At what pressure does the volume per atom of HfAl2SnO6 (P4/mmm) come to 9.98 Å³, give or take 0.01 Å³? This search answers the question with PET-OMAD-S calculations run in UPET 0.3.1. Runs are available at 0, 2, 4 and 6 GPa and at no other settings.

Starting at 6 GPa, we get a result of 9.71 Å³. The value obtained so far is too low. Since pressure lowers the volume per atom, the next run uses 4 GPa, which gives 9.79 Å³. At 0 GPa, the available setting closest to the linear estimate of -0.8 GPa from the last two runs, the result is 9.98 Å³. This is within the tolerance, so the search is complete.